Goal: the thickness of a film with (11-20) faces at which MgZnCdO3 (P3m1) has an electron affinity of 4.33 eV, within 0.02 eV. Calculations with PBE in VASP. The settings are limited to 5, 6.7, 8.4 and 10.1 Å.

At 10.1 Å the result is 4.40 eV.

With the first run at an end of the range and its value too high, only one direction is left. Running 6.7 Å gives 4.23 eV.

Between 6.7 Å and 10.1 Å the target is crossed. Next 8.4 Å, giving 4.32 eV.

That meets the target of 4.33 eV within tolerance after three runs. Search complete.

Each run made so far appears below, in the order it was made.

\begin{tabular}{lr}
\hline
thickness (Å) & electron affinity (eV) \\
\hline
10.1 & 4.40 \\
6.7 & 4.23 \\
8.4 & 4.32 \\
\hline
\end{tabular}